This search concerns In2AgAu4Sn (Pmm2): which strain along [100] under uniaxial stress brings its mean nearest-neighbour distance to 2.807 Å, within 0.001 Å? Each run is a calculation with r2SCAN in VASP 6.6.1. Calculations are possible at -2.25, -1.5, -0.75 and 0 % and at no other settings.

The search begins at 0 %, with a result of 2.804 Å. The first value, obtained at the extreme setting, falls short of the target. Only one side is left open, and the next run, with -0.75 %, gives 2.807 Å. Since this is within the tolerance, the search is closed, having taken two runs in total.